Share of Sn replaced by Ge and the film height of Sn3SeS5 (single layer)

We seek the share of Sn replaced by Ge at which Sn3SeS5 (single layer) has a film height of 3.03 Å, within 0.01 Å. The answer comes from MACE-MPA-0 calculations in MACE 0.3.16. Only the settings 0, 33.3, 66.7 and 100 % are available for runs.

The first run, at 0 %, gives 3.08 Å. The search started from an extreme setting. That run gave a value that was too high. All remaining settings therefore lie on one side. The next choice was 33.3 %, which gave 3.04 Å. This meets the target of 3.03 Å within the tolerance. The search ends after two runs.